This search goes through 11 crystals of space group P1 one at a time, calculating the formation energy with PBEsol in GPAW 26.7.0, until one reaches -3.340 eV/atom within 0.100 eV/atom.

Earlier calculations give the volume per atom of each candidate:

```
candidate       volume per atom (Å³)
GeSnTe3S                       31.56
GaInAu2S6                      22.01
ZnGa2S4                        20.56
YScSiGeO7                      12.61
TeSe5                          25.12
Be2SiGeAs2P2                   18.09
ZrHfTi2O8                      10.79
ZnCd3Si2Ge2O12                  9.58
YSc2AlN4                       11.39
SiO2                           17.38
Li2HgSiTeSe3                   25.56
```

Among earlier results for crystals of space group P1, those with a larger volume per atom mostly have a higher formation energy, which guides the choice here.

We began with YScSiGeO7, which gives -2.933 eV/atom. The value is too high, so the next candidate, ZrHfTi2O8, has a smaller volume per atom (10.79 Å³). It yields -3.316 eV/atom. So this is the one, and the search is complete after two runs.